**A search among films with (11-20) faces for a given ionisation energy**

The question is which of the 16 films with (11-20) faces reaches an ionisation energy of 6.23 eV within 0.08 eV. Each candidate gets its own calculation with r2SCAN in the unnamed code.

The band gap of each candidate is known from earlier calculations. The table lists it.

```
candidate        crystal structure             film  band gap (eV)
Si2Ge3Sn(11-20)               P3m1  4.1 Å, H-capped          2.299
Zn2SeS(11-20)                 P3m1            9.7 Å          2.727
Mg4Se3S(11-20)               P-6m2           11.1 Å          2.858
MgTe(11-20)              NiAs type           12.5 Å          2.133
AlInSbAs(11-20)               P3m1            6.5 Å          1.046
SrCuAs(11-20)             P6_3/mmc            4.2 Å          1.084
MgSe(11-20)               wurtzite            6.3 Å          3.408
Al2InN3(11-20)                P3m1            4.9 Å          1.106
MgGaInO4(11-20)                R3m            6.7 Å          2.338
CaRu2O6(11-20)               P-31m            5.2 Å          0.285
Al2CS(11-20)                   R3m            8.7 Å          0.891
Al4GaSb5(11-20)                R3m            8.7 Å          0.999
In2CS(11-20)                   R3m            7.7 Å          0.778
Ga2BiSb(11-20)                 R3m           11.2 Å          0.323
MgZn3O4(11-20)                 R3m            4.8 Å          2.192
NaBiO3(11-20)                  R-3            8.4 Å          1.348
```

For films with (11-20) faces, earlier results link band gap and ionisation energy. A larger band gap usually comes with a higher ionisation energy. The next candidate is chosen on this basis.

1. The first calculation, for SrCuAs(11-20), gives 3.54 eV.
2. Since this falls short of the target, the search moves to a larger band gap. MgSe(11-20) has 3.408 eV and gives 6.29 eV.

This crystal meets the target of 6.23 eV. The search stops here.